The electron affinity of WTe2 (P6_3/mmc) depends on the number of layers. Runs with LDA in SIESTA are used to find where it comes to 3.88 eV, within 0.01 eV. Runs can only be done at 1, 2, 3 and 4 layers. Nothing in between is available.

The search begins at 4 layers, with a result of 4.01 eV. With the first run at an extreme setting giving too high a value, there was only one way to go, and 3 layers was run next, giving 3.97 eV. Not far enough yet, so the search moves on to 2 layers, which gives 3.88 eV. This lies within the tolerance, and the search ends.

The table lists all runs described above, in the order in which they were made.

| layers | electron affinity (eV) |
|---|---|
| 4 | 4.01 |
| 3 | 3.97 |
| 2 | 3.88 |